### Finding the pressure that gives Hf2Ti3O10 (R-3m) the wanted band gap

We want the pressure at which Hf2Ti3O10 (R-3m) has a band gap of 1.57 eV, within 0.01 eV. The calculations for this are done with PBE in CP2K 2026.2. Only the settings 0, 5, 10 and 15 GPa can be used for the runs, so we have to pick from this list.

We start at 0 GPa and get 1.49 eV. Here is what we know so far: the first run used the end of the range, and its value is too low. The remaining settings all lie on one side of it. Trying 10 GPa next, we get 1.55 eV. A straight line through the last two runs reaches the target at about 13.3 GPa. The nearest setting available is 15 GPa, and it gives 1.57 eV. This falls within the tolerance, so the search is finished.